The volume per atom of NbWCN (Pmma) depends on the biaxial strain in the (001) plane. We seek the setting that gives 10.37 Å³, within 0.03 Å³, using calculations with PET-OMAD-S in UPET. Calculations are available only at the following settings: -4.5, -3, -1.5 and 0 %.

A first calculation at -1.5 % gives a value of 10.17 Å³.

As the value found so far is too low and stretching a crystal usually gives it more volume, the search continues with 0 %. The result at this setting is 10.36 Å³. This value is close enough to 10.37 Å³, and the search is complete after two runs.